Among 13 crystals that contain phosphorus, one with a mean nearest-neighbour distance of 2.14 Å within 0.02 Å is sought. PET-MAD-S 1.6 calculations in UPET 0.3.1 treat one candidate at a time.

The mean atomic mass is already known for each candidate:

| candidate | mean atomic mass (u) |
|---|---|
| Al5B2As5P2 (R3m) | 42.4 |
| CdRuP2 (R3m) | 68.9 |
| Ga3As2P (P6_3mc) | 65.0 |
| In3BiAs3P (Amm2) | 101.1 |
| AlBP2 (P3m1) | 24.9 |
| Ga4In6Sb3AsP6 (Pm) | 79.7 |
| GaInP2 (R3m) | 61.6 |
| InP3 (R-3m) | 51.9 |
| Nb4P2O (P-6m2) | 64.2 |
| TaNbAsP (Pm) | 94.9 |
| Ga6As5P (Cm) | 68.7 |
| Al2Ga2P3N (Pm) | 37.5 |
| AlIn3P4 (Cm) | 61.9 |

Earlier results for crystals that contain phosphorus show that those with a higher mean atomic mass mostly have a larger mean nearest-neighbour distance. This trend guides the choice of candidates, and it applies only to crystals that contain phosphorus. First candidate: Ga3As2P, giving 2.41 Å. The result exceeds the target. Next is AlBP2, whose mean atomic mass is lower at 24.9 u, and it gives 2.09 Å. A linear estimate through the last two points gives a mean atomic mass of about 31.2 u, so Al2Ga2P3N, at 37.5 u, is next. It yields 2.15 Å. The search stops here, since this crystal meets the target. Total: three runs.